For Al2O3 (C2/m), the mean nearest-neighbour distance depends on the pressure. We look for the setting that gives 1.785 Å, within 0.001 Å, using PBEsol in SIESTA. The available settings are limited to 0, 2.5, 5 and 7.5 GPa. Other settings cannot be computed.

At 0 GPa, the starting point, the value comes out as 1.798 Å.

Here the result is too high. Since pressure usually brings the atoms closer together, we can tell where to look rather than guess. The next run uses 5 GPa, and it yields 1.786 Å.

That value is near enough to the target, so we stop after two runs.